Searching among crystals of space group P3m1 for a particular minimum direct gap

Which of 11 crystals of space group P3m1 has a minimum direct gap of 5.19 eV, within 0.07 eV? I calculated the minimum direct gap with LDA in CP2K 2026.2, one candidate at a time. I started from the known mean atomic mass of each candidate:

| candidate | mean atomic mass (u) |
|---|---|
| Al4AsP3 | 34.5 |
| AlInTeSe | 87.1 |
| Y2CdSe4 | 86.6 |
| SiSeS | 46.4 |
| ZrSnS4 | 56.4 |
| GaTlS2 | 84.6 |
| GaInSeS | 73.9 |
| CdPb2SeS2 | 111.7 |
| AlB3N4 | 14.4 |
| Zn4TeSeS2 | 66.5 |
| YScIn2N4 | 52.4 |

Earlier results offer a useful hint for crystals of space group P3m1. Those with a higher mean atomic mass mostly have a smaller minimum direct gap, so I chose with that in mind.

1. The search opens with Y2CdSe4, whose minimum direct gap turns out to be 0.43 eV.
2. That is too low, so next comes a crystal with a lower mean atomic mass: Al4AsP3, with 34.5 u. It gives 2.00 eV.
3. The value is too low, so the next candidate has a lower mean atomic mass: AlB3N4, at 14.4 u, giving 5.14 eV.

That value is what I was looking for, so the search ends with this crystal.